We sought the biaxial strain in the (001) plane at which the strain normal to the plane of CdCu2SnO4 (C2/m) reaches −1.0 %, within 0.2 %. The strain normal to the plane was calculated with PET-MAD-S 1.6 in UPET. Only -2, -1, +1 and +2 % are available as settings for the runs.

Starting at −1 %, we obtain 1.1 %.

The current result is too high. Because a crystal that is stretched in a plane usually gets thinner across it, the search moved to +1 %, which gave −1.1 %.

The search stops here, since the result matches −1.0 % within the tolerance.

Interpolated between runs, −1.0 % is reached at about +0.91 %.